Among 11 crystals of three elements, we look for a minimum direct gap of 2.88 eV, to within 0.20 eV, running revPBE in GPAW for one candidate after another. All crystal structures had been relaxed with PBEsol before these calculations. Known values of mean atomic mass for the candidates are as follows.

```
candidate         mean atomic mass (u)
Bi2SeO2 (I4/mmm)                 105.8
ScAlN2 (P-4m2)                    25.0
Mg2HgTe3 (I-4m2)                 105.3
SiPbC2 (P3m1)                     64.8
Li8ZrO6 (R-3)                     16.2
Ga2InN3 (P6_3mc)                  49.4
AlInO3 (R3c)                      38.0
ZnGeN2 (P2_1/c)                   41.5
MgZn2S3 (I-4m2)                   41.9
ScGaN2 (P-4m2)                    35.7
Si2GeO6 (C222)                    25.0
```

Guiding the choice is a trend from earlier results for crystals of three elements: those with a higher mean atomic mass mostly have a smaller minimum direct gap.

A first calculation, for Bi2SeO2, returns 1.55 eV. Too low. Turning to a lower mean atomic mass, the next candidate is SiPbC2 (64.8 u), which gives 0.85 eV. The result for SiPbC2 moved away from the target, against the rule of thumb, so mean atomic mass is not all that counts. The search goes on. Since the result falls short of the target, ScAlN2 follows, with a lower mean atomic mass of 25.0 u, and yields 2.96 eV. With a result matching 2.88 eV, this crystal is the one looked for. It took three runs.